The aim is to find, among 12 crystals that contain calcium, a crystal whose transverse speed of sound equals 4.5 km/s to within 0.1 km/s. Candidates are evaluated successively by MACE-MPA-0 calculations with MACE 0.3.16. For each candidate, the volume per atom has been determined in earlier calculations. These values are collected below.

| candidate | volume per atom (Å³) |
|---|---|
| Ca4CSI2 (C2/m) | 26.8 |
| Ca2SnPBr3 (P4/mmm) | 30.2 |
| CaMgSn2O6 (R3) | 12.7 |
| CaZn2SbAs (P3m1) | 23.9 |
| Ba2CaHf3O9 (P4/mmm) | 14.5 |
| Ca2SO (Pmma) | 18.6 |
| CaLaTi2O6 (Fm-3m) | 12.1 |
| CaZn10Cd (P6/mmm) | 17.4 |
| Ca4CdO5 (Immm) | 14.0 |
| CaLi2SiO4 (P3_121) | 11.1 |
| SrCaNb2O6 (P4/mmm) | 13.4 |
| CaSn3 (Cu3Au type) | 27.2 |

Within crystals that contain calcium, a larger volume per atom has mostly been found together with a lower transverse speed of sound in previous results, and this observation informs which candidate is examined next.

The search starts with Ca4CSI2, which gives 2.6 km/s.

The result being too low, the search proceeds to SrCaNb2O6, whose volume per atom of 13.4 Å³ is smaller. It returns 3.7 km/s.

With the result too low, CaLi2SiO4 is selected for its smaller volume per atom (11.1 Å³). Its calculated value is 4.4 km/s.

This crystal is therefore the one sought, and the search ends after three runs.